Among 13 crystals of space group Pm, the aim is a density of 10.108 g/cm³ (tolerance 0.300 g/cm³). Candidates are calculated one by one using PBEsol in VASP 6.6.1. Known values of mean atomic mass for the candidates are as follows.

```
candidate	mean atomic mass (u)
Zr2HfSiO8	43
Ni2PdPtGe4	89
CdPbTeSO6	58
ScRh6Se2C2	77
Mg8TeSeS6	37
ZnCd3Se2S2	78
Co2Pt2Si3Ge	83
NaLuAl4	51
Co6Pd3Ir	87
Y2ScAl2In3N8	46
Be2Si2AsP3	30
Al6Sb5As	70
BaCaRu2O6	48
```

Guided by earlier results for crystals of space group Pm, in which the density is mostly higher where the mean atomic mass is higher, the search proceeds accordingly. Starting with Co6Pd3Ir, we obtain a density of 11.695 g/cm³. The value is too high. Next comes ZnCd3Se2S2, with a lower mean atomic mass of 78 u, giving 5.203 g/cm³. Linear estimation gives a mean atomic mass of about 85 u for the target. Among the candidates left, Co2Pt2Si3Ge lies nearest at 83 u, and its result is 10.224 g/cm³. The search concludes with this crystal, which matches the target.